Which of 14 crystals of four elements has an effective electron mass of 2.25 mₑ, within a tolerance of 0.08 mₑ? To answer this, the effective electron mass is computed for each candidate in turn with TPSS in VASP 6.6.1. The calculations rest on crystal structures obtained beforehand by relaxation with PBEsol.

The band gaps of the candidates are known from previous calculations and are given below.

```
candidate	structure	band gap (eV)
Ba2SrZr3O9	Cmmm	3.38
Lu2TaNbO8	P2	3.62
Sr2VGaO6	Fm-3m	1.50
AlGaSbP	Pmm2	0.38
Mg2SiSnN4	I-4	2.14
Y3AlIn2N6	P31m	0.73
Y3Ga2InN6	Cm	1.62
BePbSeS	P3m1	0.46
ZrSnPb2O6	I4mm	2.39
AlGa2In2P5	Imm2	1.43
La2TaNbO8	P2	3.59
Al3GaIn2P6	P31m	1.62
Si2Ge3SnN8	Pm	2.25
K5PS4Cl2	Amm2	3.09
```

In crystals of four elements, a larger band gap has usually been associated with a larger effective electron mass. This observation, limited to crystals of four elements, guides the order in which candidates are examined.

1. The initial candidate, ZrSnPb2O6, gives a value of 0.32 mₑ.
2. Because this value is below the target, the next calculation concerns Lu2TaNbO8, whose band gap is larger, at 3.62 eV. It returns 4.23 mₑ.
3. The last two results, taken along a straight line, suggest a band gap near 3.00 eV. Among those not yet calculated, K5PS4Cl2 comes closest at 3.09 eV. Its result is 1.40 mₑ.
4. A linear estimate based on the last two calculations gives a band gap of approximately 3.25 eV. The search continues with Ba2SrZr3O9, whose band gap of 3.38 eV is the nearest available, and obtains 0.49 mₑ.
5. Against the expectation from the rule of thumb, Ba2SrZr3O9 gives a value further from the target. The band gap is therefore not the sole factor, and the search proceeds. Since the value falls short of the target, the search turns to a crystal with a larger band gap, namely La2TaNbO8 (3.59 eV). The result is 2.26 mₑ.

This crystal thus satisfies the condition of the search, which ends here.